**Choice of a crystal with a prescribed minimum direct gap from crystals of space group Cmc2_1**

Which of 12 crystals of space group Cmc2_1 comes to a minimum direct gap of 3.35 eV, within 0.10 eV? Calculations with PBEsol in VASP, made one candidate at a time, answer this. For all candidates the mean atomic mass is known beforehand, as shown here.

| candidate | mean atomic mass (u) |
|---|---|
| ZnCd2Te3 | 112.17 |
| Sc2ZrO5 | 32.64 |
| Ga3P2N | 47.52 |
| Ga3PN2 | 44.69 |
| In4CO4 | 59.48 |
| Al2GaN3 | 27.62 |
| Sr2YInSe5 | 85.98 |
| Ba2InSbS5 | 74.62 |
| Ba2PbP2 | 108.76 |
| Li2GeS3 | 30.45 |
| La2Hf2O7 | 67.89 |
| Mg3Sn2O7 | 35.19 |

For crystals of space group Cmc2_1, earlier results indicate that the minimum direct gap is mostly smaller where the mean atomic mass is higher. I chose the candidates accordingly.

I began with Ba2PbP2, which gave 0.64 eV.

This is too low, so I turned to a crystal with a lower mean atomic mass: Ga3PN2, whose mean atomic mass is 44.69 u. It gave 1.81 eV.

As the result was below the target, the next candidate needed a lower mean atomic mass. Al2GaN3, with 27.62 u, gave 3.37 eV.

With this result inside the tolerance, this crystal is the one sought, found after three runs.